Dependence of the density of NiAs (NiAs type) on pressure

The pressure required for the density of NiAs (NiAs type) to reach 7.887 g/cm³, within a tolerance of 0.020 g/cm³, is located by a series of r2SCAN runs in VASP. Only the settings 0, 2, 4 and 8 GPa were accessible to the calculations.

A value of 8.085 g/cm³ results from the initial calculation at 4 GPa.

0 GPa was tried next, because the value so far was too high and pressure raises the density. It gave 7.884 g/cm³. With this value, the target of 7.887 g/cm³ is reached within the tolerance after two runs, and the search was stopped.